Among 11 crystals that contain nickel, I look for a volume per atom of 12.170 Å³ within 0.200 Å³. Each candidate is calculated in turn with PET-OMat-S in UPET 0.3.1. For guidance, the table below gives the known mean atomic mass of each candidate.

| candidate | mean atomic mass (u) |
|---|---|
| Ni3Au5 (P4mm) | 145.12 |
| MnCoNiPt (P4/mmm) | 91.91 |
| VCo4Ni5 (P4/mmm) | 58.01 |
| FeCo3Ni3Pt (P4mm) | 75.48 |
| GaFeNi2N (P4/mmm) | 51.39 |
| NiAuPd2 (P3m1) | 117.13 |
| Fe3Ni2Pt (P4/mmm) | 80.00 |
| Fe3Ni2 (P4/mmm) | 56.98 |
| Ni4Rh (R-3m) | 67.54 |
| In2NiCu4Ag (Pm) | 81.30 |
| CoNi2PdSi2Ge2 (Pm) | 60.52 |

In earlier results for crystals that contain nickel, candidates with a higher mean atomic mass mostly showed a larger volume per atom. I choose the next candidate accordingly.

For the first candidate, GaFeNi2N, the calculation gives 10.839 Å³. With the result below the target, I move to FeCo3Ni3Pt, whose mean atomic mass of 75.48 u is higher. The calculation gives 11.568 Å³. The last two results, joined by a straight line, place the target at a mean atomic mass of roughly 95.37 u. I take MnCoNiPt, whose mean atomic mass of 91.91 u is closest, and obtain 12.552 Å³. Following a straight line through the last two results, the target should lie near a mean atomic mass of 85.53 u. The closest remaining candidate, In2NiCu4Ag at 81.30 u, gives 14.800 Å³. Against expectation, In2NiCu4Ag moves the result away from the target. The mean atomic mass clearly does not tell the whole story. With the result above the target, I move to Fe3Ni2Pt, whose mean atomic mass of 80.00 u is lower. The calculation gives 12.212 Å³. This crystal is the one sought, as its value is close enough to 12.170 Å³ to meet the tolerance.